Screening crystals that contain calcium for a specified mean nearest-neighbour distance

Among 11 crystals that contain calcium, a mean nearest-neighbour distance of 2.1297 Å, within 0.0300 Å, is sought. Each candidate is calculated in turn with SevenNet-l3i5 in SevenNet 0.13.0. Each candidate is listed with its known mean atomic mass:

| candidate | structure | mean atomic mass (u) |
|---|---|---|
| Ca2ZrSnO6 | Pm | 39 |
| CaZr2PbO6 | Pmm2 | 53 |
| Sr2CaTa3O9 | P4/mmm | 60 |
| Ca2TiSiO6 | P4/mmm | 25 |
| CaF2 | fluorite | 26 |
| CaHfO2F2 | R3m | 48 |
| CaZrCo4Si4 | C2/m | 48 |
| SrCa2N2 | P-3m1 | 39 |
| CaAu2Si2 | I4/mmm | 98 |
| CaMg2HgSe4 | R3m | 76 |
| BaCaAs | I4/mmm | 84 |

Earlier results for crystals that contain calcium show that a higher mean atomic mass mostly goes with a larger mean nearest-neighbour distance. This guides the choice of candidates.

For Ca2TiSiO6, the first candidate, the mean nearest-neighbour distance is 1.9803 Å. The value lies below the target, so Ca2ZrSnO6 is chosen for its higher mean atomic mass, 39 u. It yields 2.1112 Å. This is within the tolerance, and the search stops at this crystal after two runs.